**Finding the biaxial strain in the (001) plane that gives ZrHfO4 (P-4m2) a chosen mean nearest-neighbour distance**

Which biaxial strain in the (001) plane yields a mean nearest-neighbour distance of 2.098 Å (within 0.002 Å) for ZrHfO4 (P-4m2)? We answer with PBE calculations in Quantum ESPRESSO 7.5. Only -1.2, 0, +1.2 and +2.4 % are available as settings for the runs.

We start at 0 % and obtain 2.076 Å.

We know that stretching a crystal usually moves its atoms apart. With the current value too low, this points to +2.4 %, which yields 2.099 Å.

The result meets the target 2.098 Å within the tolerance, and we stop here after two runs.

Interpolation between the runs puts exactly 2.098 Å at about +2.30 %.